# Tuning the lattice parameter b of SnSO4 (Pnma) through the pressure

To find the pressure at which SnSO4 (Pnma) attains a lattice parameter b of 5.373 Å, within 0.010 Å, we performed a series of rVV10 calculations with the unnamed plane-wave code. Since runs are possible only at 0, 3, 6 and 9 GPa, the answer is restricted to these values.

The search started from 0 GPa, which gives a value of 5.475 Å. It is known that pressure usually shortens the lattice parameters. As the current result was too high, this pointed to 3 GPa as the next setting, and the run there gave 5.375 Å. This is close enough to the target of 5.373 Å to fall within the tolerance, which ended the search.